At what shear strain between [1-100] and [11-20] does the mean nearest-neighbour distance of LaCuAg (P-6m2) come to 2.844 Å, within 0.001 Å? I answered this with PBE calculations in VASP. It should be said that runs could only be carried out at 0, +0.75, +1.5 and +2.25 %, and no intermediate settings were considered.

A first run was made at 0 %, and the result is 2.852 Å. The first run used the setting at one end of the available range, and the value it gave was too high. This meant that only the settings on one side of it were left to try, so the next run used +0.75 %, which gave 2.846 Å. Since the last step did not go far enough, the next run was at +1.5 %, further on. The result is 2.840 Å. The search found no setting within the tolerance. The results for +0.75 % and +1.5 %, which are neighbours, lie on either side of the target of 2.844 Å. Of these, +0.75 % is closer, with 2.846 Å. By linear interpolation, the target would be reached at about +1.00 %.